We look for the share of Cd replaced by Zn at which CdTe (zinc blende) has an entropy at 298 K of 44.38 J/(K·mol of atoms). A deviation of up to 0.30 J/(K·mol of atoms) is accepted. Each run is a PBEsol calculation with Quantum ESPRESSO. Runs are only possible at 0, 25, 50, 75 and 100 %.

The first run, at 25 %, gives 45.78 J/(K·mol of atoms). Too high so far. We do not yet know which way to move, so we test 50 %. This gives 44.19 J/(K·mol of atoms). This matches 44.38 J/(K·mol of atoms) within the tolerance. No further runs are needed.